**Ta4VWC6 (P3m1): setting the volume per atom by biaxial strain in the (0001) plane**

Using GPAW 26.7.0 with PBE, we look for the biaxial strain in the (0001) plane at which the volume per atom of Ta4VWC6 (P3m1) comes to 10.61 Å³, to within 0.02 Å³. At settings other than -3.6, -2.4, -1.2 and 0 %, no runs can be done.

With 0 % as the starting point, the value is 10.76 Å³. It is known that stretching a crystal usually gives it more volume. With the current value too high, that points to -1.2 %, and the run there gives 10.60 Å³.

The target of 10.61 Å³ is met within the tolerance, and the search is complete after two runs. By interpolation, the setting for exactly 10.61 Å³ is roughly -1.13 %.